## Matching a wanted maximum atomic spin moment within a set of crystals that contain chromium

This brief records a search among 12 crystals that contain chromium for a maximum atomic spin moment of 2.93 μB (tolerance 0.08 μB). Each candidate is calculated in turn with SIESTA at the LDA level. The volume per atom of each candidate is known from earlier calculations and is listed below.

\begin{tabular}{lr}
\hline
candidate & volume per atom (Å³) \\
\hline
Cr2SiGeTe6 (R3) & 26.3 \\
CrSb (NiAs type) & 19.0 \\
NbCrO4 (Cmmm) & 10.4 \\
CrAuS2 (R-3m) & 17.4 \\
CrCdTe2 (R3m) & 30.7 \\
Cr2TeSe (P4mm) & 19.2 \\
Cr2CuAgSe4 (Cm) & 19.0 \\
HfCrSb2 (P-3m1) & 21.2 \\
MnCr3Se4 (P2/m) & 16.5 \\
Sr2CrO4 (I4/mmm) & 12.3 \\
MnCr3Te4 (P2/m) & 20.4 \\
CrAs (NiAs type) & 15.0 \\
\hline
\end{tabular}

In earlier results for crystals that contain chromium, the volume per atom and the maximum atomic spin moment mostly rise together, so that a larger volume per atom tends to accompany a larger maximum atomic spin moment. This informs the choice of candidate.

1. The first result, for Sr2CrO4, is 1.56 μB.
2. Being too low, the last result points to a larger volume per atom. HfCrSb2, with 21.2 Å³, is calculated next and gives 2.86 μB.

This candidate satisfies the target within the tolerance, which completes the search after two runs.